### Selection of a crystal with a given effective hole mass from crystals that contain platinum

An effective hole mass of 0.92 mₑ, to within 0.02 mₑ, is sought among 10 crystals that contain platinum. One candidate at a time is calculated with r2SCAN in VASP.

For each candidate, the band gap from earlier calculations is given in the table below.

| candidate | structure | band gap (eV) |
|---|---|---|
| Cs2PdPt2Se4 | Fmmm | 0.99 |
| CsRbPt3S4 | Cmcm | 1.73 |
| HfPtGe | half-Heusler | 1.31 |
| Rb2Pt3S4 | Fmmm | 1.61 |
| Ti2NiPtGe2 | P-4m2 | 0.42 |
| Rb2Pt3Se2S2 | Fmm2 | 1.41 |
| Ti4PdPt3Sn4 | P-43m | 0.84 |
| CsRbPt3S4 | Cmmm | 1.73 |
| HfPt2SnS8 | C2/c | 1.09 |
| PtSnS4 | P-4m2 | 1.59 |

For crystals that contain platinum, a larger effective hole mass has mostly been found together with a larger band gap in earlier results, and candidates are chosen on this basis.

For Ti2NiPtGe2, the first candidate, an effective hole mass of 0.70 mₑ is calculated.

The value falls short of the target. Next, Ti4PdPt3Sn4 is chosen for its larger band gap (0.84 eV), and 0.73 mₑ is obtained.

As the value lies below the target, HfPt2SnS8 is selected, having a larger band gap of 1.09 eV. It gives 0.92 mₑ.

The target, 0.92 mₑ, is met by this crystal, which is therefore the one sought.